The density of YS (rock salt) is calculated at several values of share of Y replaced by Sc with PET-OMAD-S in UPET, until it reaches 4.649 g/cm³ to within 0.060 g/cm³. Calculations are available only at 0, 25, 50, 75 and 100 %.

The search begins at 0 %, which gives 4.943 g/cm³.

With the first result too high at an end of the range, only one side of the settings was left to try. Setting 25 % came next and yielded 4.654 g/cm³. This meets the target within the tolerance, so the search is complete after two runs.